**Search among crystals that contain tin for a given shear modulus**

Search among 11 crystals that contain tin for a shear modulus of 47.50 GPa, tolerance 2.00 GPa. Each candidate run separately with PET-OMat-S in UPET.

Earlier calculations give the mean nearest-neighbour distance of each candidate. They are listed below.

```
candidate    structure  mean nearest-neighbour distance (Å)
Al2Fe6Si3Sn       P3m1                               2.4148
MgSnN2           P-6m2                               2.1593
GeSn3C2             Pm                               2.2835
Mg3Sn         P6_3/mmc                               3.1726
Rb2CdSnI6         P4/m                               3.2116
CoCuAuSn          P3m1                               2.5328
AuPdSn8           C222                               2.8472
PtSnO2            R-3m                               2.0845
CoSn         CsCl type                               2.7321
Li2Cu2SnS4       I-42m                               2.4240
CoAuSn2           Pmma                               2.6124
```

Earlier results on crystals that contain tin: as the mean nearest-neighbour distance rises, the shear modulus mostly falls. A larger mean nearest-neighbour distance usually means a lower shear modulus. This guides which candidate to try. Started with Mg3Sn. Got 14.18 GPa. Under target, so smaller mean nearest-neighbour distance next. Candidate CoSn, mean nearest-neighbour distance 2.7321 Å. Result: 17.12 GPa. Too low a result points to a smaller mean nearest-neighbour distance, and GeSn3C2, at 2.2835 Å, is calculated next, yielding 46.24 GPa. This is the crystal we were looking for. The search ends.